In this example, the biaxial strain in the (0001) plane is sought at which the maximum zone-centre phonon frequency without LO shift of AlAgSeS (R3m) reaches 514.3 cm⁻¹, within 2.0 cm⁻¹. The question is answered by calculations with PBEsol in the unnamed code. It should be kept in mind that runs are possible at -3, -1.5, 0, +1.5 and +3 % and at no other settings.

The search is started at -3 %, where 533.5 cm⁻¹ is obtained. The first run was made at an end of the range, and the value obtained was too high. Only the settings on one side therefore remain, so 0 % is tried next. It gives 513.0 cm⁻¹. The result is close enough to the target, 514.3 cm⁻¹, and no further runs are needed. In total, two runs were made.